This search fixes the share of S replaced by Te for which Zn6SeS5 (P-4m2) reaches a mean nearest-neighbour distance of 2.52 Å, give or take 0.01 Å. Calculations: PET-OMAD-S, UPET. The setup allows runs at 0, 40, 60, 80 and 100 % and at no other settings.

The run at 60 % gives 2.45 Å. Below target, direction unknown. Second run at 40 %: 2.41 Å. The linear estimate from the last two runs points to 95 %. We run at 100 %, the closest setting we have, and get 2.59 Å. We fit a straight line to the last two runs, which hits the target near 77 %. The run at 80 %, closest to that, gives 2.52 Å. The result falls within the tolerance, and the search ends.